**CdF2 (fluorite): the thickness of a film with (110) faces required for a prescribed minimum direct gap**

We sought the thickness of a film with (110) faces at which the minimum direct gap of CdF2 (fluorite) reaches 3.37 eV, within 0.02 eV, using PBEsol calculations in the unnamed plane-wave code. Runs can be carried out only at 3.8, 9.5, 15.2 and 21 Å, with no intermediate settings.

Starting at 21 Å, we obtain 3.00 eV. With the first run placed at one end of the range of settings and its result too low, all remaining candidates lie on a single side. Among them, 15.2 Å comes next, and it gives 3.02 eV. The last step went in the right direction but not far enough, so we continued further to 9.5 Å, which gives 3.04 eV. The value approaches the target but does not yet reach it. Going further, to 3.8 Å, gives 3.36 eV. The value is within the tolerance, which ends the search.